# GaInO3 (Cm): finding the strain along [010] under uniaxial stress that gives the wanted minimum direct gap

Using PBE in VASP, I searched for the strain along [010] under uniaxial stress at which GaInO3 (Cm) has a minimum direct gap of 1.22 eV, to within 0.01 eV. The available runs cover -3.6, -2.4, -1.2 and 0 % and nothing in between.

I start at 0 % and get 1.18 eV.
My first run used a setting at one end of the available range, and the value came out too low. That left only the settings on one side. I ran −2.4 % next, and it gave 1.27 eV.
From a straight line through the last two runs I expect the target near −1.1 %, so I go to −1.2 %, the closest available. The result is 1.22 eV.
This result meets the target within the tolerance, and three runs were enough.